# Search over biaxial strain in the (0001) plane for a target in-plane stress of ZrHfTiN3 (P3m1)

We search for the biaxial strain in the (0001) plane that brings the in-plane stress of ZrHfTiN3 (P3m1) to -6.02 GPa ± 0.90 GPa, using r2SCAN in VASP. Only -1.6, -0.8, +0.8 and +1.6 % can be used as settings for the runs.

The first run, at -0.8 %, gives -4.27 GPa. The current value is too high. It is known that more stretching needs more tensile stress. Accordingly, -1.6 % comes next and yields -8.68 GPa. The search ends without a match. The results at -1.6 % and -0.8 %, which are neighbours among the available settings, bracket -6.02 GPa, yet both fall outside the tolerance. -0.8 % comes closest, at -4.27 GPa. Linear interpolation puts the target near -1.12 %.